### Searching chlorine-doped crystals for a chosen substitution energy

We look for the crystal among 11 chlorine-doped crystals whose substitution energy is 3.9 eV, within 0.2 eV, and calculate the substitution energy of one candidate at a time with PBEsol in Quantum ESPRESSO. The following table reports the distance to the site's neighbours of each candidate as known from earlier calculations.

| candidate | crystal structure | defect | mean distance to neighbours (Å) |
|---|---|---|---|
| TiO2 | C2 | Cl-doped, cell of 24 atoms | 2.361 |
| Si2N2O | Cmc2_1 | Cl-doped, cell of 30 atoms | 2.209 |
| PtIrO4 | Cmmm | Cl-doped, cell of 24 atoms | 2.157 |
| MgZn5O6 | P31m | Cl-doped, cell of 36 atoms | 2.396 |
| AlGaO3 | R32 | Cl-doped, cell of 40 atoms | 2.265 |
| NaCrS2 | R-3m | Cl-doped, −3% biaxial strain in the (0001) plane, cell of 28 atoms | 2.506 |
| Ti3CrN4 | P4/mmm | Cl-doped, cell of 32 atoms | 2.360 |
| Ti4CN3 | R-3m | Cl-doped, cell of 32 atoms | 2.346 |
| TiN | I4/mmm | Cl-doped, −1% biaxial strain in the (001) plane, cell of 32 atoms | 2.326 |
| KBr | CsCl type | Cl-doped, cell of 32 atoms | 3.343 |
| MnO | R-3m | Cl-doped, cell of 28 atoms | 2.489 |

The choice follows a trend from earlier results for chlorine-doped crystals: those with a larger distance to the site's neighbours mostly have a lower substitution energy.

The search starts with Cl-doped Si2N2O, whose substitution energy comes out at 6.4 eV. Since the value is too high, the search moves to Cl-doped NaCrS2, whose distance to the site's neighbours is larger at 2.506 Å. Its result is 0.3 eV. From the last two results, a linear estimate places the target at a distance to the site's neighbours of about 2.331 Å. We choose Cl-doped TiN, whose distance to the site's neighbours of 2.326 Å is nearest, and obtain 4.6 eV. A straight line through the last two results puts the target at a distance to the site's neighbours of about 2.355 Å. Of the candidates left, Cl-doped Ti3CrN4 comes nearest with 2.360 Å, and it gives 3.9 eV. The search therefore ends with this crystal, after four runs.